**Selecting one of the crystals of the CsCl type that contain copper by elastic constant C12**

This section records a search among 8 crystals of the CsCl type that contain copper for one with an elastic constant C12 of 199.7 GPa, within 3.0 GPa. Each candidate was calculated in turn with PBEsol in VASP 6.6.1. For each candidate, the formation energy is already known from earlier calculations. I collect these values in the following table.

```
candidate  formation energy (eV/atom)
CuRh                            0.181
CuPd                           -0.109
LaCu                           -0.073
CuAg                            0.112
CuAu                           -0.054
ZnCu                           -0.096
ZrCu                           -0.110
HfCu                           -0.096
```

For crystals of the CsCl type that contain copper, earlier results indicate that a higher formation energy mostly goes with a higher elastic constant C12, and I chose the candidates with this in mind. I started with ZnCu, which gives 130.8 GPa. Since the result is too low, the next candidate has a higher formation energy. I chose CuAg (0.112 eV/atom), which gives 137.6 GPa. That is too low, so I turned next to a crystal with a higher formation energy: CuRh, whose formation energy is 0.181 eV/atom. It gives 212.3 GPa. I made three runs in total and did not find the crystal I was looking for. By the rule behind the search and the values obtained, its formation energy should lie between 0.112 eV/atom and 0.181 eV/atom. None of the candidates left untried falls in that window. The nearest value came from CuRh, with 212.3 GPa.